Finding the biaxial strain in the (001) plane at which SnSiO4 (P2_1/c) reaches the wanted mean nearest-neighbour distance

At what biaxial strain in the (001) plane does SnSiO4 (P2_1/c) reach a mean nearest-neighbour distance of 1.861 Å, to within 0.003 Å? I run rigid-ion Morse calculations in LAMMPS 22 Jul 2025 to answer that. Keep in mind that the setup allows -2.4, -1.2, 0, +1.2 and +2.4 % and nothing else.

I start at 0 % and get 1.828 Å.

So far the value comes out too low. I choose +1.2 % next because stretching a crystal usually moves its atoms apart, and it gives 1.852 Å.

The value moves toward the target without reaching it, so I go on to +2.4 % and get 1.860 Å.

That result is close enough to 1.861 Å, and the search ends after three runs.